Which of 11 crystals of space group P4/nmm has a mean nearest-neighbour distance of 2.018 Å, within 0.030 Å? I calculated the mean nearest-neighbour distance for one candidate at a time, using CHGNet 0.3.0 in the chgnet package.

The mean atomic mass of each candidate is already known and is listed below.

```
candidate  mean atomic mass (u)
ScAlN2                     25.0
LaFePO                     60.4
GdCuSb2                   116.1
CeAsS                      82.4
ZrCuSi2                    52.7
BaCdSbF                    97.6
LaCoPO                     61.2
TiPbN2                     70.8
DyPt2Si2                  121.8
LiNdSO                     49.8
AgPd                      107.1
```

Earlier results for crystals of space group P4/nmm show that those with a higher mean atomic mass mostly have a larger mean nearest-neighbour distance. I used this to choose the candidates.

The search begins with BaCdSbF, whose mean nearest-neighbour distance is 2.839 Å. Too high. I moved to a lower mean atomic mass with ScAlN2 (25.0 u), which gives 2.001 Å. This is the crystal in question. The search is finished after two runs.